## Screening crystals of space group P-4m2 that contain carbon for a chosen elastic constant C11

Our task is to find, among 12 crystals of space group P-4m2 that contain carbon, a crystal whose elastic constant C11 equals 328.64 GPa within 10.00 GPa. Calculations with PET-OMat-S in UPET are carried out for one candidate at a time.

We begin from the values of formation energy found in earlier calculations, which are given for each candidate in the table.

```
candidate    formation energy (eV/atom)
GeSn4C3                           0.715
TiSiC2                           -0.045
Sc2Co3Ru3C2                      -0.291
Li2Co3Ni3C2                      -0.026
Y3V3Tl2C2                        -0.100
MoSiC2                            0.360
Sc2Fe3Ru3C2                      -0.228
TaSiC2                            0.150
GePb2C                            0.961
Si14GeC                           0.073
In2Co3Ni3C2                      -0.025
VGeSnC                            0.552
```

For crystals of space group P-4m2 that contain carbon, earlier results indicate that the elastic constant C11 is mostly lower where the formation energy is higher. The choice of candidate is guided accordingly. The first candidate is Li2Co3Ni3C2. Its elastic constant C11 comes out as 356.19 GPa. The value lies above the target, which points to a crystal with a higher formation energy. For Si14GeC, with 0.073 eV/atom, the result is 181.72 GPa. The last two results suggest, on a straight line, a formation energy of about -0.010 eV/atom. We therefore calculate In2Co3Ni3C2, whose formation energy of -0.025 eV/atom is the closest remaining, and obtain 322.39 GPa. This meets the requirement, and the search is complete after three runs.